At which pressure does LaAlO3 (Imma) have a density of 6.678 g/cm³, within 0.007 g/cm³? This is determined with PBEsol calculations in VASP 6.6.1. Runs are possible only at 0, 1.5, 3 and 4.5 GPa.

Run 1 is at 0 GPa: 6.583 g/cm³.

The current value is too low, and pressure raises the density. The search therefore moves to 3 GPa. The result there is 6.681 g/cm³.

With this result inside the tolerance, the search ends. It took two runs.